Finding a crystal with a set electron affinity among sheets that contain bromine

Which of 8 sheets that contain bromine had an electron affinity of 4.13 eV, within 0.06 eV? We calculated one candidate after another with r2SCAN+rVV10 in VASP 6.6.1.

Earlier calculations had given the band gap for every candidate, as listed below.

```
candidate          form  band gap (eV)
MoTe4Br        2 layers            1.2
NiBr2      single layer            1.8
CdBr2      single layer            3.9
PbBr2          3 layers            3.0
CrSBr      single layer            1.0
CrCoS2Br2      2 layers            0.5
CrBr3      single layer            2.2
Bi2BrClO2  single layer            3.0
```

Among sheets that contain bromine, earlier results had shown that the electron affinity was mostly smaller where the band gap was larger. We used this to pick candidates.

The search began with CrBr3, at 4.81 eV. This was too high, so the next candidate had a larger band gap: PbBr2, at 3.0 eV. It gave 4.16 eV. This crystal was the one sought, which ended the search.